### Looking through crystals of space group P6/mmm that contain lanthanum for a crystal of the right lattice parameter a

The question is which of 11 crystals of space group P6/mmm that contain lanthanum has a lattice parameter a of 5.278 Å, within 0.020 Å. The lattice parameter a is calculated for one candidate at a time with PET-OMat-S in UPET 0.3.1. As a guide, the mean atomic mass of all candidates is listed here.

| candidate | mean atomic mass (u) |
|---|---|
| LaOs3Si2 | 127.63 |
| NaLaPt10 | 176.06 |
| LaZn3C2 | 59.85 |
| LaNi3Pb2 | 121.56 |
| LaNi5 | 72.06 |
| RbLi4La | 42.02 |
| LaPt5 | 185.72 |
| LaCu5 | 76.11 |
| LaPd5 | 111.83 |
| NaLaCu10 | 66.45 |
| LaPd2Si3 | 72.67 |

Among crystals of space group P6/mmm that contain lanthanum, the earlier results show a trend: a higher mean atomic mass mostly comes with a larger lattice parameter a. This tells us where to look.

The first candidate, NaLaPt10, gives 5.437 Å.

That is too high, so the next candidate should have a lower mean atomic mass: LaOs3Si2, with 127.63 u. It gives 5.634 Å.

For LaOs3Si2 the result moved away from the target, which shows that the mean atomic mass alone is not a reliable guide. Since the result is too high, I moved to a crystal with a lower mean atomic mass, namely LaZn3C2 (59.85 u), which gives 5.391 Å.

Since the result is too high, I moved to a crystal with a lower mean atomic mass, namely RbLi4La (42.02 u), which gives 5.288 Å.

This crystal matches the target within tolerance, which ends the search.